Among 10 crystals that contain tin, one with a formation energy of −1.6400 eV/atom, within 0.0800 eV/atom, is sought. The formation energy is calculated for one candidate after another with PBE in Quantum ESPRESSO 7.5. Values of the mean nearest-neighbour distance, obtained in earlier calculations, are given for each candidate in the following table.

\begin{tabular}{lrr}
\hline
candidate & structure & mean nearest-neighbour distance (Å) \\
\hline
MgCdSn2O6 & Cm & 2.05 \\
ZrSnO4 & P-4m2 & 2.06 \\
Pt3Sn & Cu3Au type & 2.87 \\
HfCd2SnO6 & P4/mmm & 2.19 \\
SnPb & I-4m2 & 3.17 \\
HfSnPb2O6 & P4/mmm & 2.24 \\
KSn2Br5 & I4/mcm & 2.93 \\
GeSn2C & R3m & 2.35 \\
Sr2SnS4 & Ama2 & 2.57 \\
HfTi2Ni3Sn3 & Imm2 & 2.57 \\
\hline
\end{tabular}

Earlier results for crystals that contain tin show that a larger mean nearest-neighbour distance mostly goes with a higher formation energy. This is used to guide the choice. The first candidate is Pt3Sn, for which a formation energy of −0.3543 eV/atom is obtained. The value lies above the target. The next candidate, GeSn2C, has a smaller mean nearest-neighbour distance (2.35 Å) and yields 0.6540 eV/atom. Contrary to the rule of thumb, GeSn2C gives a value further from the target, which shows that the mean nearest-neighbour distance is not the only factor. The search goes on. Since the target has been exceeded, MgCdSn2O6 is chosen for its smaller mean nearest-neighbour distance of 2.05 Å, and it gives −1.6512 eV/atom. This crystal is therefore the one sought, and the search is ended.